**Finding the strain along [010] under uniaxial stress that gives HfTiO4 (Pc) a chosen volume per atom**

We want the volume per atom of HfTiO4 (Pc) to come to 11.12 Å³, give or take 0.01 Å³, by changing the strain along [010] under uniaxial stress. Each run is a calculation with MACE-MPA-0 in MACE. Only the following settings are available for runs: 0, +1.2, +2.4 and +3.6 %.

Starting at 0 %, we find 11.06 Å³.

Because stretching a crystal usually gives it more volume, a result that is too low points toward +1.2 %. Running at +1.2 %, we obtain 11.11 Å³.

We have reached the target of 11.12 Å³ within the tolerance, which ends the search.